The target is a density of states near the Fermi level of 0.389 states/eV per atom for MoP2 (C2/m), with a tolerance of 0.020 states/eV per atom. We vary the thickness of a film with (100) faces and compute each setting with LDA in SIESTA. We first relax all structures with PBE and then run the calculations on them. The setup permits runs at 3.7, 7.4, 11.2 and 14.9 Å. No intermediate or further settings enter the calculation.

Starting at 3.7 Å, we find 0.647 states/eV per atom. The value from the first run is too high. That run used an extreme setting, so the search moves to the one side left open and tries 7.4 Å. The result is 0.462 states/eV per atom.

We keep the direction and extend it to 14.9 Å. The result is 0.340 states/eV per atom. Since the results at 7.4 Å and 14.9 Å bracket the target, we choose 11.2 Å, which lies in between, and obtain 0.384 states/eV per atom. With 0.384 states/eV per atom at 11.2 Å, we reach the target of 0.389 states/eV per atom. We stop after four runs.

Below we list the runs described so far, one row per run, in order of execution.

| thickness (Å) | DOS within 0.2 eV of the Fermi level (states/eV per atom) |
|---|---|
| 3.7 | 0.647 |
| 7.4 | 0.462 |
| 14.9 | 0.340 |
| 11.2 | 0.384 |